Search for the share of Cd replaced by Mg that gives Cd4HgSe4S (R3m) the wanted density

Using VASP with PBEsol, a series of runs for Cd4HgSe4S (R3m) was made to locate the share of Cd replaced by Mg that gives a density of 5.3 g/cm³ to within 0.1 g/cm³. Only the settings 0, 37.5, 50, 75 and 100 % were accessible in the calculations.

At 75 %, the initial value is 4.6 g/cm³. To see which way to move from a value that is too low, the setting is changed to 100 %, where the result is 4.1 g/cm³. A linear estimate from the last two points puts the target near 40 %, so the next run is at 37.5 %, the closest available setting. It yields 5.3 g/cm³. The result meets the target of 5.3 g/cm³ within the tolerance, which ends the search.